The candidates are 9 films with (100) faces, and the target is an ionisation energy of 7.6 eV, within 0.1 eV. Calculations with PBE in VASP 6.6.1 treat them one at a time.

Earlier calculations give the band gap of each candidate, listed in the table below.

```
candidate       crystal structure    film  band gap (eV)
HfO2(100)                I4_1/amd   6.0 Å          3.987
Na2BiSbO4(100)                 C2  11.8 Å          1.587
AlGa2P3(100)               Cmc2_1  17.5 Å          1.587
NaBiSeS(100)               Pmn2_1   6.3 Å          1.136
Cd3Br4F2(100)              I4/mmm  16.2 Å          1.779
In2AsP(100)                Pmn2_1   4.3 Å          1.688
Sc4InN5(100)                 I4/m   3.6 Å          0.893
Cd3TeSeS(100)                Imm2   6.6 Å          1.220
CdSO4(100)                 Pmn2_1  13.1 Å          2.761
```

Earlier results for films with (100) faces show that those with a larger band gap mostly have a higher ionisation energy, and this guides the choice of candidates.

The first candidate is Cd3Br4F2(100), with an ionisation energy of 7.2 eV.

This is too low, so a crystal with a larger band gap is next: CdSO4(100), with 2.761 eV. It gives 7.6 eV.

This is the crystal that matches 7.6 eV, found after two runs.